Here the task is to tune the pressure until the mean nearest-neighbour distance of MgCd4O5 (Cm) is 2.045 Å, within 0.003 Å. The runs are done with PBEsol in the unnamed plane-wave code. Keep in mind that runs exist for 0, 2.5, 5 and 10 GPa only.

At 0 GPa, the first calculation gives 2.100 Å. So far the value is too high. Since pressure usually brings the atoms closer together, the next run uses 5 GPa, which gives 2.070 Å. The linear estimate from the last two runs is about 9.2 GPa. Of the available settings, 10 GPa is nearest. It gives 2.044 Å. That meets the target of 2.045 Å within the tolerance, and the search ends.